## Target mean nearest-neighbour distance of Sc3AlInN5 (Cm): scan over biaxial strain in the (100) plane

We searched for the biaxial strain in the (100) plane that brought the mean nearest-neighbour distance of Sc3AlInN5 (Cm) to 2.1524 Å, within 0.0008 Å, using SevenNet-l3i5+D3(BJ) calculations in SevenNet 0.13.0. Runs were limited to 0, +1.2, +2.4 and +3.6 %, and the answer was sought among these settings only.

We started at 0 %, which gave 2.1607 Å. The first result, obtained at the end of the available range, was too high. Only one direction was left to search, and +1.2 % was tried next. It gave 2.1583 Å. The last two runs, joined by a straight line, pointed to about +4.2 %. The next run was therefore made at +3.6 %, the nearest available setting, and gave 2.1456 Å. From the last two runs, a linear estimate placed the target near +2.3 %. We used the closest available setting, +2.4 %, and obtained 2.1521 Å. This was close enough to the target, and we stopped the search at that point.